Among 11 crystals of two elements, a crystal with a Debye temperature of 386.9 K, within 20.0 K, is sought. Candidates are calculated one after the other with PET-MAD-S 1.6 in UPET. Earlier calculations provide the volume per atom of every candidate, as shown below.

| candidate | volume per atom (Å³) |
|---|---|
| PbSe (rock salt) | 29.60 |
| TaPd8 (I4/mmm) | 15.13 |
| GeS2 (P3_121) | 23.41 |
| WAs2 (Cmc2_1) | 17.20 |
| YGa2 (P6/mmm) | 20.69 |
| ScN (P6_3/mmc) | 13.32 |
| ThZn2 (P6/mmm) | 21.53 |
| Si7C5 (Cm) | 11.99 |
| ZnPt (P4/mmm) | 14.16 |
| CuSn (NiAs type) | 18.76 |
| Ge3N4 (P6_3/m) | 12.31 |

For crystals of two elements, it is known from earlier results that a larger volume per atom mostly goes with a lower Debye temperature. Candidates are chosen with this in mind.

1. A first calculation was made for GeS2, giving 237.4 K.
2. The value is too low. The search moves to a smaller volume per atom. For YGa2, with 20.69 Å³, the result is 331.1 K.
3. Drawing a straight line through the last two results gives a volume per atom of about 19.07 Å³ for the target. Among those left, CuSn (18.76 Å³) is nearest, and it yielded 113.3 K.
4. Contrary to the rule of thumb, CuSn gave a value further from the target, which shows that the volume per atom does not decide the matter alone. The search was then continued. To bring the result up, a candidate with a smaller volume per atom is needed. The next calculation is for Si7C5, with a volume per atom of 11.99 Å³, and gives 873.9 K.
5. A linear estimate from the last two results places the target near a volume per atom of 16.32 Å³. The closest remaining candidate is WAs2, at 17.20 Å³, for which 398.6 K was obtained.

With this result, the crystal sought is identified, and the search is stopped.